Using PBEsol in VASP 6.6.1, the volume per atom is calculated for candidates from a set of 15 crystals of space group R3m, one after another, until one reaches 11.349 Å³ within 1.000 Å³. Each candidate's mean atomic mass is known beforehand and appears in the following table.

```
candidate     mean atomic mass (u)
CuBiTe2                     131.93
Cu2IBr                       83.47
BePb3SeS3                   100.72
ZrTiCN                       41.28
RbGeI3                      107.76
CoCu4AgSn2                   82.30
K2TeI3Br3                    91.80
TiAl3Ni3W                    61.09
SrEuNF                       68.15
Ga4In3Sb7                   105.41
Ga2In3Sb2As3                 95.22
LiNi3AgSnO8                  38.40
MgPb4TeSe4                  129.66
CuSiPS                       38.67
Si2GeN4                      26.40
```

For crystals of space group R3m, earlier results show a general trend: where the mean atomic mass is higher, the volume per atom is mostly larger. This trend guides the choice.

For the first candidate, CuBiTe2, the calculated volume per atom is 31.504 Å³. Since the result is above the target, a crystal with a lower mean atomic mass is chosen next. This is TiAl3Ni3W, whose mean atomic mass is 61.09 u, and its result is 13.120 Å³. This is too high, so the next candidate should have a lower mean atomic mass: ZrTiCN, with 41.28 u. It gives 10.970 Å³. This is close enough to the target of 11.349 Å³, and the search among the crystals ends here.